Effective electron mass across crystals that contain indium: progress toward a match

We have been working through 15 crystals that contain indium to find one with an effective electron mass of 0.629 mₑ, within 0.010 mₑ, by calculating the effective electron mass of each candidate in turn with WC in SIESTA. The table below lists the band gap of the candidates, taken from calculations carried out earlier.

\begin{tabular}{lr}
\hline
candidate & band gap (eV) \\
\hline
Y2AlInN4 (P3m1) & 1.1 \\
Al2InF9 (P-3m1) & 5.0 \\
GaInS3 (Cc) & 1.1 \\
ScInN2 (P-1) & 1.3 \\
Zn2Al3InO8 (R-3m) & 2.8 \\
In4SiO8 (C2/m) & 0.9 \\
ScZn2Al2InO8 (Pm) & 2.5 \\
GaIn2BiO6 (R3) & 1.5 \\
ScInSi2O7 (C2) & 3.4 \\
Al3InN4 (Pm-3m) & 2.0 \\
KInS2 (I4/mcm) & 2.1 \\
Al4In2Sb3As3 (Cm) & 0.3 \\
InTlS2 (I4/mcm) & 0.7 \\
InAsO4 (I4\_1/a) & 1.0 \\
In2SiGeO7 (Cm) & 2.3 \\
\hline
\end{tabular}

Among crystals that contain indium, a larger band gap has generally gone together with a larger effective electron mass in earlier results, so the search was steered accordingly.

Our starting point was In2SiGeO7, for which the calculation gave 0.293 mₑ. As that fell short of the target, Al2InF9 followed, a crystal with a larger band gap (5.0 eV), and it gave 0.627 mₑ. With this result the sought crystal had been found, and no further candidates were examined.